**Finding the biaxial strain in the (0001) plane that gives Al3InO6 (R3) its target minimum direct gap**

At which biaxial strain in the (0001) plane does the minimum direct gap of Al3InO6 (R3) hit 3.619 eV, within 0.020 eV? We find out by running PBEsol calculations in VASP 6.6.1. For this study, runs are limited to 0, +0.8, +1.6 and +2.4 %, with nothing in between.

First up is 0 %, giving 3.720 eV.
Too high at the very first setting, which was already at the edge of the range. So the search can only continue on one side, and +0.8 % is the next stop. It returns 3.626 eV.
That result is within the tolerance, which wraps up the search after two runs.